### Pressure as a control on the minimum optical phonon frequency of Ta2HgMo (Heusler)

The target is a minimum optical phonon frequency of 124.1 cm⁻¹ for Ta2HgMo (Heusler), within 0.8 cm⁻¹. We calculate with r2SCAN in the unnamed plane-wave code to locate the pressure that gives it. Runs are available at 0, 4, 8 and 12 GPa and at no other setting.

At 0 GPa, the first calculation yields 118.9 cm⁻¹. The opening run at the edge of the range returns a value below the target. That leaves settings on one side only, and 8 GPa comes next, with a result of 129.5 cm⁻¹. From the last two runs, a linear estimate puts the target at about 3.9 GPa. The run at 4 GPa, the nearest available setting, returns 124.3 cm⁻¹. This falls inside the tolerance, and no further run is needed.

The table below lists every run described above, in the order we carry them out.

```
pressure (GPa)	min. optical phonon at Γ (cm⁻¹)
0	118.9
8	129.5
4	124.3
```